## Tuning the mean nearest-neighbour distance of ZnS (zinc blende) by share of Zn replaced by Mg

This search concerned the share of Zn replaced by Mg needed for ZnS (zinc blende) to reach a mean nearest-neighbour distance of 2.34 Å, within 0.01 Å. The mean nearest-neighbour distance was calculated with PBEsol, using VASP. Runs were possible at 0, 25, 50, 75 and 100 % and at no intermediate or further settings.

The search began at 0 %, which gave 2.32 Å. Since the first run was at the limit of the range and gave too low a value, every remaining candidate lay on one side of it. The following run used 50 % and returned 2.36 Å. A linear estimate from the last two runs put the target at about 25 %, so the next run was made at the nearest available setting, 25 %. It gave 2.34 Å. Since this fell within the tolerance, the search stopped after three runs.